The search covers 13 fluorine-doped crystals that contain oxygen and looks for a substitution energy of 0.540 eV ± 0.100 eV. Each candidate gets its own PBEsol calculation in VASP. Earlier calculations supply the changes in volume per atom listed here for all candidates.

| candidate | crystal structure | defect | change in volume (%) |
|---|---|---|---|
| SrPd3O4 | Pm-3n | F-doped, cell of 32 atoms | 1.274 |
| HfTiW2O8 | Cmmm | F-doped, cell of 24 atoms | 1.159 |
| PtRuO4 | Cmmm | F-doped, cell of 24 atoms | 1.238 |
| TiO2 | P4_2/mnm | F-doped, −1.2% biaxial strain in the (001) plane, cell of 24 atoms | 0.603 |
| Mg4ZnO5 | R-3m | F-doped, cell of 40 atoms | 2.013 |
| Zn2Al3InO8 | Cm | F-doped, cell of 28 atoms | 2.271 |
| IrO2 | P4_2/mnm | F-doped, cell of 24 atoms | 1.081 |
| ScAlIn2O6 | P-6m2 | F-doped, cell of 30 atoms | 1.713 |
| Zn2Al3GaO8 | R-3m | F-doped, cell of 28 atoms | 2.791 |
| SnSiO4 | P2_1 | F-doped, cell of 24 atoms | 1.867 |
| SiO2 | P4_2/mnm | F-doped, cell of 24 atoms | 4.518 |
| Si3GeO8 | Cmmm | F-doped, cell of 24 atoms | 3.652 |
| Mg7ZnO8 | P2/m | F-doped, cell of 32 atoms | 3.227 |

In fluorine-doped crystals that contain oxygen, a larger change in volume per atom usually comes with a higher substitution energy, according to earlier results. The search relies on this. The search begins with F-doped Zn2Al3GaO8, whose substitution energy is 1.970 eV. The value is too high. Next comes F-doped SnSiO4, with a smaller change in volume per atom of 1.867 %, and it gives 1.276 eV. A straight line through the last two results puts the target at a change in volume per atom of about 0.887 %. Of the remaining candidates, F-doped IrO2 comes closest (1.081 %) and gives 0.569 eV. The result matches the target of 0.540 eV within the tolerance. This is the crystal the search looks for.